The question now is which of 14 crystals of space group P3m1 has a maximum zone-centre phonon frequency without LO shift of 338.1 cm⁻¹, to within 20.0 cm⁻¹. I calculate the maximum zone-centre phonon frequency without LO shift with PET-MAD-S 1.6 in UPET, one candidate at a time. I start from the bulk modulus of the candidates, which is known from earlier calculations:

```
candidate   bulk modulus (GPa)
Cd2PI                     24.9
GePb3C2                   59.0
Y5GaN6                   126.8
GaInBi2                   37.2
MgCd5Se3S3                53.8
HgPbBi2                   34.3
Nb5MoB3C3                301.9
InAlN2                   170.5
Zn6BeHgS8                 73.6
YScAlN3                  188.6
GaInAs2                   58.1
LaAlInN3                 162.2
YZnAgP2                   84.8
Nb2Mo2As3C               186.1
```

I rely on a pattern seen earlier for crystals of space group P3m1: those with a higher bulk modulus mostly show a higher maximum zone-centre phonon frequency without LO shift.

For Zn6BeHgS8, the first candidate, I find 611.7 cm⁻¹. Since the value lies above the target, I choose a crystal with a lower bulk modulus. This is Cd2PI (24.9 GPa), which gives 305.5 cm⁻¹. Drawing a straight line through the two latest points, I expect the target at a bulk modulus of about 30.1 GPa. I take HgPbBi2, at 34.3 GPa, the nearest one left, and obtain 122.0 cm⁻¹. With HgPbBi2 the value went the wrong way, contrary to the rule of thumb. Clearly the bulk modulus does not decide everything, and the search continues. Since the value lies below the target, I choose a crystal with a higher bulk modulus. This is GePb3C2 (59.0 GPa), which gives 467.5 cm⁻¹. From a linear estimate based on the last two results, the target should lie near a bulk modulus of 49.7 GPa. The closest remaining candidate is MgCd5Se3S3 (53.8 GPa). It gives 326.1 cm⁻¹. That is within the tolerance, so this is the crystal I was looking for.